Finding the biaxial strain in the (001) plane that gives AlGa5AsP5 (Cm) a target minimum direct gap

For AlGa5AsP5 (Cm), the biaxial strain in the (001) plane is varied until the minimum direct gap reaches 0.96 eV within 0.01 eV. All runs use PBE+D3(BJ) in GPAW. Before these calculations, all structures had been relaxed with LDA. The set of permitted settings is limited to -1, -0.5, 0, +0.5 and +1 %.

The search starts at 0 %, where the result is 0.98 eV. Too high, but a single run cannot show which way to move. The second run, at -0.5 %, yields 0.96 eV. This value is close enough to the target, and the search stops here.